At which biaxial strain in the (010) plane does the volume per atom of WSnO4 (Pnna) reach 13.146 Å³, within 0.050 Å³? Calculations with PBEsol in VASP answer this. The data set covers -2.4, -1.2, 0, +1.2 and +2.4 % and no other settings.

We start at 0 %. This gives 13.601 Å³. The value so far is too high. Since stretching a crystal usually gives it more volume, the next run uses -1.2 %. It gives 13.365 Å³. A linear estimate places the target at about -2.3 %. So the next run is at -2.4 %, which gives 13.126 Å³. The target is met at -2.4 %, with 13.126 Å³, after three runs.